We seek the strain along [100] under uniaxial stress at which MgF2 (rutile) has a volume per atom of 11.06 Å³. A deviation of 0.01 Å³ is accepted. The volume per atom is calculated with PBE+D3, using GPAW. The choice of setting is limited. A run can be made at -4.5, -3, -1.5 and 0 % only.

The first setting is 0 %. It gives 11.16 Å³. So far the result is too high. It is known that stretching a crystal usually gives it more volume. The search therefore moves to -1.5 %. The value there is 11.12 Å³. Progress was made, but not enough. Moving further, to -3 %, we obtain 11.07 Å³. The result is close enough to 11.06 Å³. The search is complete after three runs.